The task is to pick, from 14 crystals of space group R3m that contain nitrogen, a crystal whose longitudinal speed of sound is 5.924 km/s, within 0.200 km/s. The longitudinal speed of sound is computed with PET-OMat-S in UPET 0.3.1, one candidate after another. The mean atomic mass is already known for every candidate, as listed below.

```
candidate   mean atomic mass (u)
NaTiBrN                    41.19
Ga5AsN4                    47.96
YSc3AlN5                   32.08
Ti6VC2N5                   30.87
Hf2Nb2RuN5                 71.39
Hf6TaC4N3                  95.85
CaScTlN2                   63.49
Zr3HfC3N                   62.78
NaTiIN                     52.94
YSc2Al2N5                  30.28
YSc2Ga2N5                  38.83
Al2Ga2InN5                 37.83
Ti3V2C2N3                  31.15
YSc2In2N5                  47.85
```

In crystals of space group R3m that contain nitrogen, the mean atomic mass and longitudinal speed of sound have tended to move in opposite directions in earlier results: a higher mean atomic mass mostly means a lower longitudinal speed of sound. That guides the search.

The first candidate, YSc3AlN5, gives 8.803 km/s. The value is above the target. A crystal with a higher mean atomic mass is needed, so I took CaScTlN2 (mean atomic mass of 63.49 u), and it gives 4.882 km/s. Drawing a straight line through the last two points, the target corresponds to a mean atomic mass near 55.14 u. The nearest remaining crystal is NaTiIN (52.94 u), which gives 4.632 km/s. With NaTiIN the value went the wrong way, contrary to the expected trend. The mean atomic mass clearly does not determine everything. Since the result is too low, I moved to a crystal with a lower mean atomic mass, namely Al2Ga2InN5 (37.83 u), which gives 7.471 km/s. From a straight line through the two most recent results, the target should sit at a mean atomic mass of about 46.06 u. The best match left is YSc2In2N5 at 47.85 u, giving 6.960 km/s. That is too high, so the next candidate should have a higher mean atomic mass: Ga5AsN4, with 47.96 u. It gives 5.972 km/s. With this result the crystal counts as a match for 5.924 km/s, and no further candidates need to be checked.